The target is a mean nearest-neighbour distance of 1.84 Å, with a tolerance of 0.03 Å, and the candidates are 13 crystals that contain magnesium. Their mean nearest-neighbour distance is calculated individually with MACE-MPA-0 in MACE 0.3.16. The following table lists the candidates together with the mean atomic mass of each, already known.

```
candidate            mean atomic mass (u)
Mg3Zn2Se5 (C2/m)                       60
Mg2Cu (P6_222)                         37
Mg2ZnHg3O6 (C2/m)                      68
Mg3ZnHg2O6 (C2)                        53
MgGeN2 (P3m1)                          31
MgCdGe2As4 (P222_1)                    73
Mg3ZnTe4 (Cm)                          81
MgZn2HgS4 (P3m1)                       60
MgAlInO4 (Imma)                        33
MgSnS2 (Pmmm)                          52
Mg4SnPbP4 (I-42m)                      55
MgAl2O4 (Imma)                         20
MgGeAsN (P3m1)                         46
```

In earlier results for crystals that contain magnesium, the mean atomic mass and the mean nearest-neighbour distance mostly rise together, a higher mean atomic mass corresponding to a larger mean nearest-neighbour distance. This trend directs the search. The first calculation, for MgGeAsN, yields a mean nearest-neighbour distance of 2.07 Å. Too high a result calls for a lower mean atomic mass. The candidate MgAlInO4, at 33 u, gives 2.00 Å. This is too high, so a crystal with a lower mean atomic mass is taken next: MgAl2O4, with a mean atomic mass of 20 u. It gives 1.86 Å. The crystal thus meets the target of 1.84 Å, and no further candidate is examined.